### Which of the crystals of space group Cmcm that contain carbon has the wanted formation energy

Which of 16 crystals of space group Cmcm that contain carbon has a formation energy of -0.48 eV/atom, within 0.03 eV/atom? The formation energy is calculated with PBE in VASP 6.6.1, one candidate at a time.

For each candidate, the volume per atom is known from earlier calculations. The table shows these values.

```
candidate,volume per atom (Å³)
Cr3NiB2C,8.53
ErCr3B3C,10.01
ErV2SiC,14.97
HoFe2SiC,13.07
Fe5SiC,10.38
Mn3Fe2SiC,10.28
Mn2B2C,8.01
ScCrC2,10.35
V3Co2Ni2C7,8.53
Mn5Fe5Si2C2,10.30
Fe2PtBC,9.87
NiMo3C3,10.44
Zn2Fe2C,10.86
YFe2SiC,13.19
CoMo3BC2,10.01
HoNi2GeC,13.86
```

Among crystals of space group Cmcm that contain carbon, those with a larger volume per atom mostly have a lower formation energy. We use this trend to choose the next candidate. We start with Zn2Fe2C, which gives 0.07 eV/atom. Too high. Next comes ErV2SiC, whose volume per atom is larger at 14.97 Å³. Its result is -0.49 eV/atom. This is within the tolerance. The search is complete.